The task is to find, among 10 crystals that contain sulfur, one with an effective hole mass of 0.431 mₑ, within 0.020 mₑ. Candidates are calculated one by one with LAK in VASP. All structures come from an earlier relaxation with PBEsol. Below are the candidates with their band gap, taken from earlier calculations.

\begin{tabular}{lrr}
\hline
candidate & structure & band gap (eV) \\
\hline
Na3PSe2S2 & P2\_1 & 2.163 \\
CdPb5S6 & C2/m & 1.395 \\
LiLu4AlS8 & F-43m & 2.028 \\
MgHg2S3 & Pmn2\_1 & 0.894 \\
Hf2Se3S & C2 & 2.106 \\
Cd5HgSeS5 & P3m1 & 1.173 \\
Cd6TeS5 & P3m1 & 0.324 \\
In2CuPS2 & I-4m2 & 0.572 \\
Li4Sc2BiSbS8 & P-1 & 1.474 \\
Cu4SO & P-43m & 1.581 \\
\hline
\end{tabular}

We rely on a trend seen in crystals that contain sulfur. There, the effective hole mass is mostly larger when the band gap is larger. The trend applies only to crystals that contain sulfur.

The search begins with Li4Sc2BiSbS8. The result is 0.509 mₑ.

Since the result is too high, the next choice is CdPb5S6, with a smaller band gap of 1.395 eV. The calculation gives 0.428 mₑ.

The result matches the target within the tolerance. The search ends with this crystal after two runs.